The question is which of 12 crystals of four elements reaches a band gap of 4.453 eV within 0.200 eV. Calculations with HSE06 in VASP address one candidate at a time. Structures: relaxed with PBEsol prior to these calculations. Candidates, with mean atomic mass as already known:

| candidate | mean atomic mass (u) |
|---|---|
| ScFeSb2O6 (R3m) | 44.0 |
| Sn4Te2Se3S3 (Pm) | 88.6 |
| Li2La2Ti3O10 (I4/mmm) | 35.0 |
| Ba2ScNbO6 (Fm-3m) | 50.9 |
| V2ZnCdO7 (C2/m) | 35.6 |
| Al3Ga3SbAs5 (P3m1) | 65.5 |
| KCrAs2O7 (C2) | 32.1 |
| Ga5InSb5N (Pmm2) | 90.5 |
| ZrHfGe2O8 (Amm2) | 45.2 |
| LuScAl2O6 (Imm2) | 37.0 |
| In4SbAsP2 (I-42m) | 89.7 |
| Ba2TiSnO6 (P4mm) | 53.7 |

The choice relies on earlier results for crystals of four elements: where the mean atomic mass is higher, the band gap is mostly smaller.

1. Candidate 1, Ba2ScNbO6: band gap 4.223 eV.
2. Below target. ZrHfGe2O8, whose mean atomic mass is lower at 45.2 u, gives 2.600 eV.
3. ZrHfGe2O8 moves the value away from the target. The rule of thumb fails here, and mean atomic mass is not the only factor. The search continues. As the value fell short of the target, KCrAs2O7, whose mean atomic mass is lower at 32.1 u, was calculated next and gave 4.337 eV.

This crystal matches the target of 4.453 eV. The search ends after three runs.